Which of 10 crystals of space group R3m has an effective hole mass of 0.11 mₑ, within 0.01 mₑ? We calculate the effective hole mass of one candidate at a time with LDA in SIESTA. All calculations start from crystal structures that r2SCAN has already relaxed. Each candidate's minimum direct gap comes from earlier calculations and appears in the table below.

```
candidate    minimum direct gap (eV)
Al4SbAs2P                      0.696
Zr4NiPt3Ge4                    1.282
Al3Ga2As5                      0.964
Si6SnC7                        2.349
MgZn2Cd2Te5                    0.719
Al2In3P5                       1.140
MgZnCd3Te5                     0.765
Al4CdAs4S                      1.486
Al3GaInP5                      1.274
ZnCd4Te4Se                     0.310
```

In earlier results for crystals of space group R3m, candidates whose minimum direct gap is larger mostly have an effective hole mass that is larger. This guides which one the search tries.

First up is MgZn2Cd2Te5, yielding 0.21 mₑ. Too high. We turn to ZnCd4Te4Se, whose minimum direct gap is smaller at 0.310 eV, and obtain 0.11 mₑ. That matches the target of 0.11 mₑ, and the search ends after two runs.